For GaAgTe2 (I-42d), I want the pressure that puts the lattice parameter a at 6.237 Å, within 0.004 Å. The runs use MS0 in VASP. My calculations cover 0, 0.5, 1 and 2 GPa and nothing else.

The first run, at 0.5 GPa, gives 6.259 Å.

The last result was too high. Since pressure usually shortens the lattice parameters, the target lies toward 2 GPa, and that run gave 6.199 Å.

A straight line through the last two runs reaches the target at about 1.05 GPa. The nearest available setting is 1 GPa, which gives 6.237 Å.

It meets the target of 6.237 Å within the tolerance, so I made no further runs.